# Adjusting the thickness of a film with (311) faces until Li2O (antifluorite) has the wanted minimum direct gap

At what thickness of a film with (311) faces does Li2O (antifluorite) reach a minimum direct gap of 4.180 eV, to within 0.030 eV? I run HISS calculations in the unnamed plane-wave code to answer that. Before these calculations, HSE06 serves to relax the crystal structures. The available runs cover 5.5, 9.7, 13.8 and 18 Å, with nothing in between.

At 18 Å, the first run comes out at 4.829 eV. The first run was made at an extreme of the available settings, and the value obtained was too high. Only the settings on one side therefore remain, and 9.7 Å is taken next. It gives 4.716 eV.

Since the last step goes the right way without getting there, I try 5.5 Å, further on, and get 4.164 eV. It falls within the tolerance, which ends the search after three runs.